## Minimum direct gap of GaBO3 (R-3c) as a function of biaxial strain in the (10-10) plane

For GaBO3 (R-3c), the aim is a minimum direct gap of 4.78 eV within 0.03 eV, reached by varying the biaxial strain in the (10-10) plane. The runs use r2SCAN in VASP. Calculations are available only at the settings 0, +1, +2 and +3 %.

The opening run is made at 0 % and gives 4.98 eV. The value from the first run, made at the end of the available range, is too high. The search accordingly moves to the settings that remain on one side, beginning with +2 %, which gives 4.59 eV.

A linear estimate from the last two results places the target near +1.0 %. The closest setting available, +1 %, yields 4.79 eV. With the result inside the tolerance, the search is complete after three runs.